## The biaxial strain in the (001) plane at which TaNbIr2 (P4/mmm) attains a given density

The task is to find the biaxial strain in the (001) plane that brings the density of TaNbIr2 (P4/mmm) to 16.542 g/cm³, within 0.030 g/cm³, with MACE-MPA-0 calculations in MACE. Runs could be performed at -1.6, -0.8, 0, +0.8 and +1.6 % and at no other settings.

The search starts at +0.8 %, which gives 16.705 g/cm³.

It is known that stretching a crystal usually lowers its density. As the current value is too high, the next run uses +1.6 % and gives 16.535 g/cm³.

This lies within the tolerance, and the search ends after two runs.